## Search over thickness of a film with (10-10) faces for a chosen electron affinity of ZnTe (wurtzite)

Goal: an electron affinity of 3.57 eV for ZnTe (wurtzite), within 0.02 eV, by adjusting the thickness of a film with (10-10) faces. All runs use PBEsol in GPAW 26.7.0. The available settings are 3.7, 7.4, 11.1 and 14.8 Å. I cannot run the calculation at any other value.

Starting at 3.7 Å, I get 3.18 eV. Run one was made at the extreme setting and fell short of the target. With the remaining settings all on one side, 7.4 Å came next. Its result was 3.45 eV. The change helped but not enough. Going on to 14.8 Å, I get 3.58 eV. The value is within the tolerance, which completes the search in three runs.